We sought which of 10 crystals that contain arsenic has a transverse speed of sound of 1.83 km/s, within 0.05 km/s, calculating the transverse speed of sound one candidate at a time with PET-OMat-S in UPET. The table below gives the known mean atomic mass for all candidates.

```
candidate      structure  mean atomic mass (u)
AlGa4InAs3P3          P1                    62
AlGa2AsN2             Pm                    45
In4SbAs2P             Pm                    95
In5Sb2As2P           R3m                   100
GaIn4As2P3          Imm2                    77
PtAs2               Pa-3                   115
Ga5SbAs2P2         I-4m2                    68
Al4Ga2Sb3AsP2         Pm                    62
In6Sb5As              Cm                   114
Al5Ga2InAs2N6       Imm2                    39
```

Since earlier results for crystals that contain arsenic show that a higher mean atomic mass mostly goes with a lower transverse speed of sound, the candidates are chosen with this in mind.

For the first candidate, In5Sb2As2P, the calculation gives 2.01 km/s. Being too high, this led us to a candidate with a higher mean atomic mass, namely In6Sb5As (114 u), for which the calculation gives 1.84 km/s. In6Sb5As reaches 1.84 km/s and thus meets the target, after a total of two runs.